Sr4As2O (I4/mmm): finding the right thickness of a film with (100) faces for a target mean nearest-neighbour distance

This search looks for the thickness of a film with (100) faces that brings the mean nearest-neighbour distance of Sr4As2O (I4/mmm) to 2.7587 Å (tolerance 0.0003 Å). Calculations use SevenNet-0 in SevenNet. The available settings are limited to 4.8, 7.2, 9.6 and 12 Å, and the answer must be sought among these.

Starting point 9.6 Å, result 2.7580 Å. That falls short, but one run isn't enough to pick a direction. At 7.2 Å we get 2.7563 Å. Wrong direction. We switched to 12 Å on the other side and got 2.7587 Å. This falls within the tolerance of the target, and the search ends after three runs.

Here are all the runs from above, in the order they were made:

\begin{tabular}{lr}
\hline
thickness (Å) & mean nearest-neighbour distance (Å) \\
\hline
9.6 & 2.7580 \\
7.2 & 2.7563 \\
12 & 2.7587 \\
\hline
\end{tabular}